### A search for electronic permittivity among crystals that contain sulfur

Target: an electronic permittivity of 6.1, within 0.1. Candidates: 12 crystals that contain sulfur. Method: r2SCAN+D3(BJ) in the unnamed plane-wave code, one calculation per candidate. Before these calculations, the crystal structures were relaxed with r2SCAN.

The table below shows each candidate's band gap, as found in earlier calculations.

```
candidate         band gap (eV)
ZnS (R3m)                  2.76
LaCS (C2/m)                2.01
Lu2S3 (R-3c)               2.86
Mg2Cd2TeS3 (Cm)            1.46
Th4SeS3O4 (I4mm)           1.46
Ga2TeS2 (I4_1md)           2.48
GaInTeS2 (Cc)              2.12
LaNbS4 (I4_1/a)            1.58
Zn2BeSe2S (P3m1)           2.53
Lu2SO2 (Ima2)              2.72
K3SbS4 (I-43m)             2.66
Zn2CdSe2S (P3m1)           1.68
```

In earlier results for crystals that contain sulfur, a lower electronic permittivity mostly came with a larger band gap, so the band gap serves as a guide.

First up is ZnS, which gives 5.4. Too low, so the next pick has a smaller band gap. That is Ga2TeS2, at 2.48 eV, and it comes out at 5.8. A straight line through the last two results puts the target at a band gap of about 2.27 eV. Of the crystals left, GaInTeS2 comes nearest, at 2.12 eV, and gives 5.6. Contrary to the rule of thumb, GaInTeS2 moved the result away from the target. Other factors besides band gap are at work, so the search continues. Since the value falls short, we turn to Zn2CdSe2S, with a smaller band gap of 1.68 eV. The result is 6.1. This crystal meets the target, so the search is done.